Among 9 crystals of space group R3m, the search looks for a transverse speed of sound of 1.95 km/s, allowing 0.07 km/s. Each candidate is calculated separately with WC in SIESTA.

The table lists the volume per atom of every candidate, taken from earlier calculations.

```
candidate  volume per atom (Å³)
MgGeN2                    12.27
KNbO3                     12.85
Mg2TeSe                   30.25
Hg2TeSe                   32.09
ZnAlPSe                   21.74
InAgSeS                   20.81
Zn2TeSe                   25.81
Al2AsP                    22.02
ZnAlSbSe                  26.55
```

Earlier results for crystals of space group R3m show that those with a larger volume per atom mostly have a lower transverse speed of sound. This guides the choice of candidates.

The search starts with Hg2TeSe, which gives 1.31 km/s. Since the value is below the target, the search moves to a smaller volume per atom. ZnAlSbSe, at 26.55 Å³, yields 2.37 km/s. A straight line through the last two results puts the target at a volume per atom of about 28.75 Å³. Of the remaining candidates, Mg2TeSe comes nearest (30.25 Å³) and gives 1.91 km/s. This matches 1.95 km/s within the tolerance. The search ends here.